Search log for SrSe (rock salt): which share of Se replaced by S gives a density of 4.35 g/cm³, with a tolerance of 0.04 g/cm³? Each point is an r2SCAN+D3(BJ) calculation in VASP 6.6.1. Only 0, 25, 50, 75 and 100 % are available as settings for the runs.

A first run is made at 50 % and gives 4.12 g/cm³. Below target so far. To find out which way to go, the next run is at 75 % and gives 3.90 g/cm³.

From the last two runs, a linear estimate gives roughly 24 %. The closest setting that can be run is 25 %, and it yields 4.34 g/cm³. That is within tolerance, so the search stops here.